## Screening crystals of the CsCl type to match a target band gap

In this example we had 13 crystals of the CsCl type and wanted to find one with a band gap of 5.18 eV, within 0.20 eV. We calculated the band gap with PBEsol in the unnamed code, one candidate at a time.

Earlier calculations had given us the volume per atom for each candidate. The table below lists them.

| candidate | volume per atom (Å³) |
|---|---|
| AlRh | 13.13 |
| AgCl | 18.48 |
| NaCl | 20.48 |
| NbAs | 16.09 |
| CaBe | 21.10 |
| ZnAg | 15.15 |
| CsCl | 33.59 |
| CsBr | 38.17 |
| RbCl | 29.36 |
| MnAl | 12.37 |
| RbAu | 32.54 |
| KCl | 26.11 |
| TaAs | 16.05 |

Among crystals of the CsCl type, a larger volume per atom had mostly gone together with a larger band gap in earlier results. This pattern helped us decide which candidate to try.

We began with NbAs and obtained a band gap of 0.00 eV. This was too low, so next we chose a crystal with a larger volume per atom: CsCl, whose volume per atom is 33.59 Å³. It gave 5.23 eV. We found our crystal: CsCl, with 5.23 eV. In total we made two runs.